Runs with GFN1-xTB in tblite are used to find the share of Se replaced by S at which WMoSe4 (single layer) reaches a lattice parameter b of 5.71 Å. A deviation of up to 0.01 Å is accepted. Runs are possible only at 0, 25, 50, 75 and 100 %.

A run at 100 % comes first. It gives 5.61 Å. The first run sat at the edge of the available settings. Its value came out too low. All remaining candidates lie on one side, and 75 % is next. It yields 5.64 Å. A linear estimate from the last two runs points to about 17 %. We run at 25 %, the closest setting available. The result is 5.71 Å. This result meets the target. The search stops after three runs.